At which strain along [001] under uniaxial stress does the transverse strain of Nd2CuO4 (I4/mmm) reach 0.14 %, within 0.03 %? I answer this with LDA calculations in VASP. For this exercise, runs are possible at -1.5, -0.75, +0.75 and +1.5 % only.

I start at -1.5 % and get 0.27 %. The value so far is too high. Since a crystal that is stretched in one direction usually shrinks across it, I know which side to search on, and I try -0.75 % next. It gives 0.14 %. Close enough: the search finishes here, after two runs in total.